We look for the biaxial strain in the (0001) plane that brings the volume per atom of SrTiO3 (P6_3/mmc) to 13.35 Å³, within 0.03 Å³, calculating each setting with PBE in VASP. We can only run the calculations at 0, +1.2, +2.4 and +3.6 %.

The first run, at 0 %, gives 12.67 Å³. The value so far is too low. Since stretching a crystal usually gives it more volume, we move to +1.2 %, which gives 12.89 Å³.

A linear estimate based on the last two runs gives +3.7 %. Next is +3.6 %, the closest available setting, with a result of 13.34 Å³. That result is close enough to the target of 13.35 Å³, and we stop after three runs.